## Which biaxial strain in the (001) plane gives the target band gap in Al3Sb2As (Imm2)

Aim: find the biaxial strain in the (001) plane at which Al3Sb2As (Imm2) has a band gap of 1.314 eV, within 0.004 eV. Method: r2SCAN, run in GPAW. Crystal structures were relaxed with LDA before these calculations. Runs are possible only at 0, +0.8, +1.6 and +2.4 %.

The first run, at 0 %, gives 1.323 eV.

+1.6 % comes next and gives 1.301 eV. The opening run, made at the end of the range, came out too high, which left only one direction to search.

Drawing a straight line through the last two results puts the target near +0.65 %. At +0.8 %, the nearest available, the value is 1.314 eV.

That is within the tolerance, so the search ends here.

Summary of every run, earliest first.

| strain (%) | band gap (eV) |
|---|---|
| 0 | 1.323 |
| 1.6 | 1.301 |
| 0.8 | 1.314 |